We want to find, among 10 films with (10-10) faces that contain tin, one with a surface energy of 1.267 J/m², give or take 0.040 J/m². Candidates are calculated one after another with PBEsol in GPAW.

We already have the mean nearest-neighbour distances of all the candidates from earlier work:

```
candidate        crystal structure    film  mean nearest-neighbour distance (Å)
KSnAs(10-10)                P6_3mc   7.1 Å                                 2.84
GeSn(10-10)              NiAs type   6.7 Å                                 2.85
CoSn(10-10)                 P6/mmm  10.5 Å                                 2.54
AuPdSn2(10-10)               P-3m1  10.8 Å                                 2.71
CuSn(10-10)              NiAs type  14.2 Å                                 2.56
PtSn(10-10)              NiAs type  10.7 Å                                 2.70
CuAuSn2(10-10)               P-3m1   7.3 Å                                 2.63
Sn3Te2Se(10-10)              P-3m1   7.6 Å                                 2.87
CoPdSn2(10-10)               P-3m1  10.2 Å                                 2.55
MgSn2Br6(10-10)              P-31m  18.5 Å                                 2.73
```

The choice is guided by earlier results for films with (10-10) faces that contain tin, in which candidates with a larger mean nearest-neighbour distance mostly have a lower surface energy.

The search begins with MgSn2Br6(10-10), giving 0.172 J/m².

The result is too low. Choosing a smaller mean nearest-neighbour distance, we take CoSn(10-10), whose mean nearest-neighbour distance is 2.54 Å, and get 1.684 J/m².

The last two results, taken on a straight line, reach the target at a mean nearest-neighbour distance of approximately 2.59 Å. The candidate closest to this value is CuSn(10-10) (2.56 Å), for which the result is 0.960 J/m².

From a straight line through the last two results, the mean nearest-neighbour distance we want is about 2.55 Å. The nearest remaining candidate is CoPdSn2(10-10) (2.55 Å), giving 1.277 J/m².

This is the crystal in question, found after four runs.